**Tuning the mean nearest-neighbour distance of GaAlN2 (Pmc2_1) by strain along [010] under uniaxial stress**

GaAlN2 (Pmc2_1), mean nearest-neighbour distance. Want 1.887 Å, within 0.001 Å. Will scan strain along [010] under uniaxial stress. r2SCAN calculations in the unnamed code. Settings are limited to -3, -2, -1 and 0 %. Other values cannot be run.

Run 1, at 0 %, gives 1.902 Å.

So far the value is too high. We know that stretching a crystal usually moves its atoms apart. That points to -2 %, which gives 1.892 Å.

A line through the last two points hits the target near -3.0 %. Closest option is -3 %. Got 1.887 Å.

That is within the tolerance. We stop here.